### Which of the crystals with the Heusler structure that contain palladium reaches the wanted formation energy

We search 10 crystals with the Heusler structure that contain palladium for a formation energy of -0.61 eV/atom within 0.02 eV/atom, running PBEsol in Quantum ESPRESSO for one candidate after another. For each candidate, the volume per atom is already known from previous calculations:

| candidate | volume per atom (Å³) |
|---|---|
| TiZn2Pd | 14.04 |
| TiPd2Ir | 14.76 |
| HfAlPd2 | 16.00 |
| ZrAlPd2 | 16.25 |
| CuAgPd2 | 14.41 |
| CuPd2Sn | 15.11 |
| LiPd2Sn | 15.27 |
| LiAl2Pd | 13.81 |
| TiZnPd2 | 14.43 |
| TiAlPd2 | 14.75 |

Earlier results for crystals with the Heusler structure that contain palladium show that those with a larger volume per atom mostly have a lower formation energy. This guides the choice of the next candidate. We start with TiAlPd2. Its formation energy comes out as -0.78 eV/atom. Below the target, so the search turns to a smaller volume per atom. TiZnPd2, at 14.43 Å³, yields -0.60 eV/atom. It is the crystal that was looked for, found after two runs.